The task is to find the pressure that brings the mean nearest-neighbour distance of SrCaSn2O6 (P4/mmm) to 2.1681 Å, within 0.0010 Å. Each run is a PBEsol calculation in the unnamed code. Only the settings 0, 1.5, 3 and 6 GPa are open to us.

The first run, at 6 GPa, gives 2.1566 Å. So far the value is too low. We know that pressure usually brings the atoms closer together. The search therefore moves to 1.5 GPa. The result is 2.1749 Å. The last two runs define a straight line. That line hits the target at roughly 3.2 GPa. The run at 3 GPa, the nearest setting, gives 2.1686 Å. This falls within the tolerance. No further runs are needed.